Finding the thickness of a film with (11-20) faces at which ZnAlPS (R3m) reaches a target band gap

The question: at which thickness of a film with (11-20) faces does the band gap of ZnAlPS (R3m) reach 2.25 eV, within 0.02 eV? We answer it with r2SCAN calculations in the unnamed plane-wave code. Only 5.7, 9.6, 13.4 and 17.2 Å can be used as settings.

The search begins at 5.7 Å, where the value is 1.49 eV. As the first run was made at an end of the range and fell short, there is just one direction left to explore. Trying 9.6 Å gives 2.14 eV. The direction is right, so we keep going. At 13.4 Å, the result is 2.18 eV. The value moved the right way. It is still short of the target. At 17.2 Å, further on, it is 2.24 eV. That is close enough to 2.25 eV. We stop here.